This search looks for the shear strain between [110] and [001] at which GaCuSe2 (I-42d) reaches a mean nearest-neighbour distance of 2.4230 Å, within 0.0005 Å. I ran the calculations with HSE06 in VASP. Calculations can be carried out at 0, +1.2, +2.4 and +3.6 % and at no other setting.

Starting point: 0 %, result 2.4299 Å. I started at the end of the available range and got a value that was too high. That leaves only the settings on one side, and I continued with +2.4 %, which gave 2.4245 Å. A straight line through the last two runs reaches the target at about +3.1 %. The nearest available setting is +3.6 %, which gave 2.4219 Å. This search stops without a setting that meets the tolerance. The target of 2.4230 Å falls between the results of the adjacent settings +2.4 % and +3.6 %, and neither is close enough. The best available is +3.6 %, which gave 2.4219 Å. A linear estimate between them places the target at about +3.1 %.

I summarize the runs in the table that follows, keeping the order in which they were run.

```
strain (%)  mean nearest-neighbour distance (Å)
0                                        2.4299
2.4                                      2.4245
3.6                                      2.4219
```